Selection of a crystal from crystals that contain indium by its minimum direct gap

The question is which of 10 crystals that contain indium has a minimum direct gap of 1.362 eV, within 0.080 eV. The minimum direct gap is calculated with optB88-vdW in CP2K, one candidate at a time. The geometries come from a prior relaxation with PBEsol.

The table lists the known mean atomic mass of each candidate.

| candidate | structure | mean atomic mass (u) |
|---|---|---|
| In2S3 | R-3c | 65.16 |
| GaInN2 | P3m1 | 53.14 |
| ScInO3 | P6_3/mmc | 41.55 |
| InAlN2 | Cm | 42.45 |
| Al5In3Sb4As2P2 | Cm | 73.64 |
| Al5InSb6 | P31m | 81.69 |
| InGaZnO4 | R3m | 44.85 |
| In2Si2O7 | C2/m | 36.16 |
| YSc3InN5 | Imm2 | 40.86 |
| LiInO2 | P4_12_12 | 38.44 |

For crystals that contain indium, earlier results link the mean atomic mass to the minimum direct gap. A higher mean atomic mass mostly means a smaller minimum direct gap. Candidates are chosen accordingly.

First, InGaZnO4 is tried. Its minimum direct gap is 1.231 eV.

The value lies below the target. So the next candidate should have a lower mean atomic mass. InAlN2 is chosen, at 42.45 u. Its result is 1.310 eV.

The condition is fulfilled by this crystal. No further candidates are examined.